Using PET-OMat-S in UPET, we calculate the Young's modulus of 10 crystals that contain hafnium one by one until one reaches 294 GPa, within 8 GPa. Previous calculations provide the formation energy of each candidate. They are listed in the table below.

| candidate | formation energy (eV/atom) |
|---|---|
| Zr3HfSi4Ge4 (C222) | −0.52 |
| Hf3Ti3N4 (R32) | −1.46 |
| HfCrC2 (P4/mmm) | −0.21 |
| HfNbSi2C4 (P3m1) | 0.05 |
| ZrHfNbN3 (P3m1) | −1.54 |
| Zr2HfCN2 (P-3m1) | −1.57 |
| HfTiTe2 (P-62m) | −0.64 |
| ZrHfTiN3 (I4mm) | −1.78 |
| ZrHf2Ti3C2N4 (Amm2) | −1.50 |
| ZrHf2TaSi8 (C222) | −0.48 |

To choose among the candidates, we use what earlier results for crystals that contain hafnium show: a higher formation energy mostly comes with a lower Young's modulus.

The search starts with HfNbSi2C4, which gives 167 GPa. That is too low, so the next candidate has a lower formation energy: HfTiTe2, with −0.64 eV/atom. It gives 152 GPa. The result for HfTiTe2 moved away from the target, against the rule of thumb, so the formation energy is not all that counts. The search continues. Since the result lies below the target, we turn to a crystal with a lower formation energy. This is ZrHfTiN3, at −1.78 eV/atom, and it gives 349 GPa. The last two points, on a straight line, reach the target at a formation energy near −1.46 eV/atom. The nearest candidate still untried is Hf3Ti3N4 (−1.46 eV/atom), which gives 292 GPa. The search ends with this crystal, after four runs.